## Looking through crystals that contain zirconium for a given longitudinal speed of sound

Among 10 crystals that contain zirconium, one is sought whose longitudinal speed of sound is 6.989 km/s within 0.100 km/s. Calculations with MACE-MPA-0 in MACE are run on one candidate after another. The candidates and their known mean atomic mass are as follows.

```json
[
  {"candidate": "CaZrSeO2 (P4/mmm)", "mean atomic mass (u)": 48.45},
  {"candidate": "Zr2V3Ni (R-3m)", "mean atomic mass (u)": 65.66},
  {"candidate": "ZrNb (Cmmm)", "mean atomic mass (u)": 92.06},
  {"candidate": "Zr3MoSi2 (Fmm2)", "mean atomic mass (u)": 70.97},
  {"candidate": "Zr5NbN6 (P-3m1)", "mean atomic mass (u)": 52.76},
  {"candidate": "Zr2TiWSi4 (Pm)", "mean atomic mass (u)": 65.81},
  {"candidate": "MgZrBi2 (R-3m)", "mean atomic mass (u)": 133.37},
  {"candidate": "LaNd3Zr4O14 (R-3m)", "mean atomic mass (u)": 52.75},
  {"candidate": "Ba4Zr3SnO12 (P4/mmm)", "mean atomic mass (u)": 56.68},
  {"candidate": "Zr6ZnSb2 (P-62m)", "mean atomic mass (u)": 95.14}
]
```

Among crystals that contain zirconium, a higher mean atomic mass has mostly gone with a lower longitudinal speed of sound in earlier results. That guides the choice here. For Zr2TiWSi4, the first candidate, the calculation gives 6.340 km/s. The result is too low. We move to Zr5NbN6, whose mean atomic mass is lower at 52.76 u, and get 7.531 km/s. By a linear estimate, the target needs a mean atomic mass of about 58.70 u. Among the remaining crystals, Ba4Zr3SnO12 is closest at 56.68 u. Its result is 6.433 km/s. After three runs, nothing fits. Judging from the results and the search rule, the mean atomic mass we need should lie between 52.76 u and 56.68 u, and no candidate left to try has a value there. Nearest was Zr5NbN6, with 7.531 km/s.